The aim is to locate the biaxial strain in the (100) plane for which CuAg5Sn2 (Pmm2) has a density of 9.49 g/cm³, accurate to 0.01 g/cm³, and unnamed-code calculations at the PBE level serve this purpose. It should be kept in mind that the available settings are limited to -3, -2, -1 and 0 %.

The first run, at 0 %, gives 9.34 g/cm³. The result so far was too low, and since stretching a crystal usually lowers its density, the next run used -2 %, which gave 9.49 g/cm³. As this result falls within the tolerance around the target of 9.49 g/cm³, the search stopped at this point.